**Screening crystals that contain oxygen for a target band gap**

The goal was to identify which of 14 crystals that contain oxygen has a band gap of 2.5 eV to within 0.2 eV. For this purpose, the band gap was calculated with LDA in GPAW, one candidate after another. Structural relaxation had been carried out separately with PBEsol before the properties were computed.

Each candidate's mean atomic mass was known beforehand and is given in the table below.

| candidate | structure | mean atomic mass (u) |
|---|---|---|
| BaSn2PbO6 | I4mm | 68 |
| Sc2O3 | P-3m1 | 28 |
| Si3SnO8 | P3m1 | 28 |
| ScAlGaInO6 | Cm | 35 |
| Nb2B2SO7 | Cm | 29 |
| MgZnGeO4 | Imma | 32 |
| WO2 | rutile | 72 |
| WO3 | P2_1/c | 58 |
| SiGeO4 | Pc | 27 |
| SiO2 | P4_2/mnm | 20 |
| MgGaInO4 | Imma | 39 |
| GeO2 | P6_222 | 35 |
| La2WO6 | Ccce | 62 |
| CaLi2SiO4 | I-42m | 18 |

Earlier results for crystals that contain oxygen show that those with a higher mean atomic mass mostly have a smaller band gap, and this trend guided the choice among the candidates.

The initial calculation, for SiO2, gives 5.4 eV. This is above the target, so we turned to a crystal with a higher mean atomic mass, namely WO3 (58 u), which gives 1.1 eV. This is below the target, so we turned to a crystal with a lower mean atomic mass, namely MgGaInO4 (39 u), which gives 2.2 eV. As the value lies below the target, the search continued with ScAlGaInO6, which has a lower mean atomic mass of 35 u and gives 2.5 eV. With agreement within the tolerance, this crystal is the one sought, found after four runs.